This section determines the strain along [100] under uniaxial stress that brings the mean nearest-neighbour distance of SiGe3 (P-4m2) to 2.4530 Å, to within 0.0008 Å, using PET-OMat-S as implemented in UPET. Calculations are available only at the settings -1.5, -0.75, 0, +0.75 and +1.5 %.

Starting at 0 %, the calculation produces 2.4480 Å. The value so far is too low. Since stretching a crystal usually moves its atoms apart, the next run used +0.75 %, which gave 2.4502 Å.

A straight line fitted to the previous two runs crosses the target at about +1.70 %. The next calculation uses the closest available setting, +1.5 %, and yields 2.4525 Å. This is close enough to the target of 2.4530 Å, and the search stops.